Screening crystals that contain sulfur by bulk modulus

We search 15 crystals that contain sulfur for a bulk modulus of 32 GPa within 2 GPa, calculating each candidate separately with SevenNet-l3i5 in SevenNet. Each candidate already has a volume per atom from earlier calculations. The table collects these values.

| candidate | structure | volume per atom (Å³) |
|---|---|---|
| MgZn3Se2S2 | R3m | 22.6 |
| LiInSeS | I2_12_12_1 | 25.2 |
| Zn3CdTe2SeS | Amm2 | 27.2 |
| Mg3ZnSe3S | P4/mmm | 19.9 |
| Hf2SN2 | P6_3/mmc | 14.3 |
| Mg2Cd2SeS3 | Cm | 25.6 |
| ZrTiS4 | P2_12_12 | 21.0 |
| K2NaSbS4 | I-42m | 28.2 |
| ZnPb3S4 | Pm-3m | 24.9 |
| Zn4TeSe2S | P-42m | 24.2 |
| Mg5Te4S | R3m | 32.0 |
| Cd5Te2SeS2 | R3m | 30.7 |
| LiScNbS4 | P2/m | 19.5 |
| K2Pb2CS | P3m1 | 28.2 |
| Mg2Hg3S5 | Imm2 | 25.5 |

For crystals that contain sulfur, earlier results link a larger volume per atom to a lower bulk modulus in most cases, and the choice of the next candidate follows this trend.

For Zn4TeSe2S, the first candidate, the calculation yields 56 GPa.

That is too high, so the next candidate has a larger volume per atom: Zn3CdTe2SeS, at 27.2 Å³. It gives 50 GPa.

To bring the value down, the next candidate is Cd5Te2SeS2, with a larger volume per atom of 30.7 Å³. It gives 41 GPa.

The result exceeds the target. We pick Mg5Te4S, with a larger volume per atom of 32.0 Å³, and obtain 33 GPa.

This is the crystal the search looks for, so the search stops.